### The band gap of crystals of space group I-4: a search for a wanted value

The task is to find, among 11 crystals of space group I-4, a crystal with a band gap of 2.6 eV, within 0.1 eV. We calculate the band gap for one candidate after another, with PBE in CP2K 2026.2. Before these calculations, the structures were relaxed with a different method, r2SCAN. Each candidate comes with a known mean atomic mass, listed here.

```
candidate   mean atomic mass (u)
Ba2WTeO8                    59.5
LuHf2TaO8                   70.1
HfTiV4H8                    31.3
Hf2TaAlO8                   57.7
YHf2TaO8                    62.9
ZrHfNbAlO8                  43.1
HfTiGe2O8                   41.6
Ca2WTeO8                    43.3
WPb2TeO8                    71.2
Sr2WTeO8                    51.2
SrMgZrSnO6                  41.8
```

Among crystals of space group I-4, a higher mean atomic mass has mostly gone together with a larger band gap in earlier results. This helps us decide which candidate to try next.

1. Our starting candidate is ZrHfNbAlO8. Its band gap turns out to be 3.0 eV.
2. We are above the target, and a crystal with a lower mean atomic mass comes next: HfTiGe2O8, at 41.6 u. Its result is 2.6 eV.

This is close enough to the target, so we have found the crystal in question.